Pressure needed for a given change in volume per atom in HfPbSO2 (P4/mmm)

Which pressure gives HfPbSO2 (P4/mmm) a change in volume per atom of -4.524 %, within 0.300 %? Runs with PET-MAD-S 1.6 in UPET 0.3.1 settle it. The search is limited to 3, 6, 9 and 12 GPa, as runs at other settings are not possible.

The search starts at 12 GPa, with a result of -8.070 %. Starting at the extreme setting left a value that is too low. Every remaining setting lies on one side. The next run uses 9 GPa and gives -6.384 %. The last two results, joined by a straight line, hit the target at about 5.7 GPa. A run at 6 GPa, the nearest setting, gives -4.518 %. This is within the tolerance of the target, so the search ends.